Matching a required ionisation energy within films with (010) faces

This entry records a search among 14 films with (010) faces for one with an ionisation energy of 6.29 eV, within 0.10 eV. Candidates are calculated one after another with PBE, using SIESTA.

Earlier calculations give the following band gap for the candidates:

| candidate | crystal structure | film | band gap (eV) |
|---|---|---|---|
| InAlN2(010) | Pmc2_1 | 5.8 Å | 1.21 |
| SiGe5(010) | Imm2 | 12.1 Å, H-capped | 0.76 |
| Ga5SbAs4(010) | Cm | 8.3 Å | 1.18 |
| Si2Ge3Sn(010) | Imm2 | 12.3 Å, H-capped | 0.69 |
| Pb3TeSeS(010) | Imm2 | 12.6 Å | 1.17 |
| Ga3Sb2P(010) | Imm2 | 19.0 Å | 0.30 |
| Ba2CuO3(010) | Immm | 8.2 Å | 0.49 |
| ScTaO4(010) | C2/c | 16.2 Å | 3.55 |
| ZnCd2Se2S(010) | Cm | 6.3 Å | 1.88 |
| Sc2BiN3(010) | Immm | 7.2 Å | 0.47 |
| Ta2O5(010) | Cmmm | 6.5 Å | 1.78 |
| YTaPb2O6(010) | Amm2 | 6.2 Å | 3.31 |
| AlGa5As6(010) | Cm | 18.3 Å | 0.92 |
| HfSiO4(010) | Cmmm | 13.1 Å | 1.52 |

Candidates are picked using a trend seen in earlier results for films with (010) faces, where a larger band gap mostly goes with a higher ionisation energy.

The search starts with ZnCd2Se2S(010), which gives 5.80 eV. Since this lies below the target, the next candidate is YTaPb2O6(010), with a larger band gap of 3.31 eV. It gives 5.28 eV. YTaPb2O6(010) goes against the expected trend, moving the result away from the target. Other factors besides the band gap must matter. As the result is too low, the search moves to a larger band gap, choosing ScTaO4(010) (3.55 eV). This gives 6.34 eV. That matches the target of 6.29 eV, and the search stops after three runs.